**Setting pressure to reach a chosen lattice parameter a in Sn2CO2 (I-4m2)**

At which pressure does the lattice parameter a of Sn2CO2 (I-4m2) reach 3.5249 Å, within 0.0020 Å? This is determined here through PBE calculations in VASP. The admissible settings are limited to 0, 1.5, 3 and 6 GPa.

Starting at 0 GPa, the value obtained is 3.5321 Å. At this stage the result is too high. It is known that pressure usually shortens the lattice parameters. The search therefore moves to 3 GPa, where the value is 3.5084 Å. A linear estimate from the last two results places the target near 0.9 GPa. At 1.5 GPa, the closest setting available, the value is 3.5202 Å. The search ends without a suitable setting. Settings 0 GPa and 1.5 GPa are adjacent and bracket the target of 3.5249 Å, but both results fall outside the tolerance. Of the two, 1.5 GPa comes closest, at 3.5202 Å. A straight line between them would meet the target near 0.9 GPa.